The question addressed was at which strain along [100] under uniaxial stress the volume per atom of W2Mo2BP (P2_1) attains 14.102 Å³, within 0.004 Å³. It was answered by r2SCAN calculations performed with VASP. No runs can be carried out except at 0, +0.5, +1 and +1.5 %.

At 0 %, a value of 14.049 Å³ was obtained in the first run.

So far the result is too low. It is known that stretching a crystal usually gives it more volume. Accordingly, +1 % is chosen as the next setting, and 14.104 Å³ is obtained.

The target of 14.102 Å³ is thus met within the tolerance, and the search is ended after two runs.